# Matching a target ionisation energy within films with (11-20) faces

Problem: which of 13 films with (11-20) faces has an ionisation energy of 5.2 eV, within 0.2 eV? The ionisation energy is calculated with TPSS in VASP, one candidate at a time. All structures come from an earlier relaxation with PBEsol, a different method. Known band gaps of the candidates, from earlier calculations, are listed below.

| candidate | crystal structure | film | band gap (eV) |
|---|---|---|---|
| BeCdSeS(11-20) | R3m | 3.9 Å | 3.053 |
| Zn2SeS(11-20) | R3m | 3.9 Å | 2.890 |
| InGaZnO4(11-20) | R3m | 8.3 Å | 1.545 |
| SnPbSeS(11-20) | R3m | 8.4 Å | 1.009 |
| GaIn4Sb2P3(11-20) | R3m | 6.4 Å | 0.413 |
| RbKPtC2(11-20) | – | 10 Å, Rb at the surface | 0.773 |
| GeSe(11-20) | R3m | 15.7 Å | 0.597 |
| AlGaIn3As5(11-20) | R3m | 4.2 Å | 1.704 |
| CsKPtC2(11-20) | – | 10 Å, Cs at the surface | 0.879 |
| GaAlP2(11-20) | P3m1 | 7.7 Å | 1.873 |
| Ga3AlAs4(11-20) | P3m1 | 10.0 Å | 1.318 |
| Ge4SnTe4Se(11-20) | R3m | 4.2 Å | 0.627 |
| Ag2IBr(11-20) | R3m | 8.9 Å | 1.904 |

Among films with (11-20) faces, a larger band gap has mostly gone with a higher ionisation energy in earlier results, so the search uses this as a guide.

1. Candidate one, SnPbSeS(11-20), has an ionisation energy of 4.4 eV.
2. To bring the value up, InGaZnO4(11-20) is taken next, since its band gap is larger (1.545 eV). The result is 6.0 eV.
3. By a linear estimate from the last two results, the target lies at a band gap near 1.277 eV. Closest among the rest is Ga3AlAs4(11-20), at 1.318 eV, which gives 5.2 eV.

Here the crystal meets the target of 5.2 eV, and no further candidates need checking.